Goal: find the share of Te replaced by S at which the lattice parameter a of CdTe (zinc blende) is 6.1160 Å, give or take 0.0300 Å. The calculations are done with SCAN+rVV10 in VASP. Runs can only be done at the following settings: 0, 25, 50, 75 and 100 %.

The first result, at 75 %, is 6.0169 Å. That falls short of the target. To see which way to go we need a second run, at 25 %, and it gives 6.3409 Å. A straight line through the last two runs reaches the target at about 60 %. The nearest available setting is 50 %, which gives 6.1787 Å. So the target of 6.1160 Å is bracketed by two neighbouring settings, 50 % and 75 %, without either being close enough. The closest result is 6.1787 Å, for 50 %. A linear estimate between the two puts the crossing at about 60 %.